At which pressure does the mean nearest-neighbour distance of Cr4AlCuS8 (F-43m) reach 2.243 Å? We allow a tolerance of 0.005 Å and find the answer with SevenNet-0 calculations in SevenNet. Only the following settings are open to us for calculations: 0, 3, 6, 9 and 12 GPa. Any answer must come from one of these.

To start, we run the calculation at 3 GPa. It gives 2.290 Å.

The value so far is too high. We know that pressure usually brings the atoms closer together, so the next setting should lie on the side this points to. We try 9 GPa, which gives 2.243 Å. This is close enough to the target of 2.243 Å, so the search ends after two runs.